## Which of the crystals that contain zinc has the wanted band gap?

In this exercise we search among 8 crystals that contain zinc for one whose band gap is 1.759 eV within 0.080 eV. Each candidate is calculated in turn with LAK in VASP. Before these calculations, the structures were relaxed with PBE, a different method.

The mean atomic mass is already known for every candidate and is listed in the table below.

```
candidate,mean atomic mass (u)
Zn3Te2S (I-4m2),80.57
ZnCdPb3Se5 (Cm),119.42
Mg2Zn2SiGeO8 (Imm2),29.15
MgZnSi2O6 (R3),24.18
MgZn2O3 (Cm),33.84
Mg2ZnGeO4 (R3m),31.33
ZnCdO2 (Pmc2_1),52.45
Zn3Cd5Se8 (Cm),86.87
```

For crystals that contain zinc, earlier results indicate that mean atomic mass and band gap mostly run against each other. A higher mean atomic mass tends to mean a smaller value of band gap, and we let this steer the search. The search opens with MgZn2O3, whose band gap is 2.078 eV. The value lies above the target, so the next candidate should have a higher mean atomic mass. We take Zn3Te2S, with 80.57 u, and obtain 1.724 eV. We have therefore found the crystal we were looking for, after two runs in total.